### Adjusting the ionisation energy of Sb2S3 (single layer) by strain along a shortest lattice vector under uniaxial stress

The aim is to find the strain along a shortest lattice vector under uniaxial stress at which the ionisation energy of Sb2S3 (single layer) reaches 5.831 eV, within 0.005 eV. This is determined by calculations with PBE in ABINIT. Runs can be carried out at -1.6, -0.8, 0, +0.8 and +1.6 % only.

The search begins at -0.8 %, where the result is 5.877 eV.

Being above the target, this result calls for a second run to show the direction of change. At -1.6 %, the value is 5.830 eV.

As this lies within the tolerance, the search terminates here.

The setting at which the value would equal 5.831 eV exactly is, by interpolation, about -1.583 %.